**Selecting a crystal by bulk modulus from crystals that contain palladium**

Which of 11 crystals that contain palladium has a bulk modulus of 67.60 GPa, within 5.00 GPa? The bulk modulus is calculated with MACE-MPA-0 in MACE 0.3.16, one candidate at a time. The mean nearest-neighbour distance of each candidate is known from earlier calculations and is listed below.

| candidate | mean nearest-neighbour distance (Å) |
|---|---|
| Co5Pd3Si8 (Cm) | 2.30 |
| FeNi5PdRe (P4/mmm) | 2.56 |
| Pd2SiGe (Pmn2_1) | 2.49 |
| EuPdSb (P6_3/mmc) | 2.90 |
| Ag4Hg4Pd (I4/mmm) | 2.88 |
| Ni6PdIrSi8 (Pm) | 2.31 |
| Ni3PdPt4Si8 (Pm) | 2.36 |
| PdRu3Si4 (Amm2) | 2.44 |
| PdSb (NiAs type) | 2.79 |
| PdPtSiGe (P2_1/m) | 2.47 |
| FePd3Pt4 (P-4m2) | 2.74 |

For crystals that contain palladium, earlier results link a larger mean nearest-neighbour distance to a lower bulk modulus in most cases. The choice of the next candidate follows this trend. The first candidate is PdSb, with a bulk modulus of 100.52 GPa. This is too high, so the next candidate has a larger mean nearest-neighbour distance: EuPdSb, at 2.90 Å. It gives 60.76 GPa. A straight line through the two latest results gives about 2.88 Å for the mean nearest-neighbour distance. The nearest candidate left, Ag4Hg4Pd at 2.88 Å, gives 67.98 GPa. With 67.98 GPa, Ag4Hg4Pd meets the target of 67.60 GPa after three runs.